# Locating the biaxial strain in the (001) plane at which SrLaGa8 (C2/m) attains a given density

The aim of this series is to determine at which biaxial strain in the (001) plane the density of SrLaGa8 (C2/m) reaches 6.301 g/cm³, within 0.005 g/cm³. Calculations with PET-MAD-S 1.6 in UPET 0.3.1 are used to answer this. Runs are possible at 0, +0.5, +1 and +1.5 % and at no other settings.

The initial run was made at 0 % and produced 6.396 g/cm³. It is established that stretching a crystal usually lowers its density. Given that the value so far is too high, the next setting to examine is +0.5 %, and its result is 6.366 g/cm³.

A straight line through the last two runs reaches the target at about +1.58 %. The nearest available setting is +1.5 %, which gave 6.301 g/cm³. At +1.5 %, the result of 6.301 g/cm³ lies within the tolerance, and the search was concluded after three runs.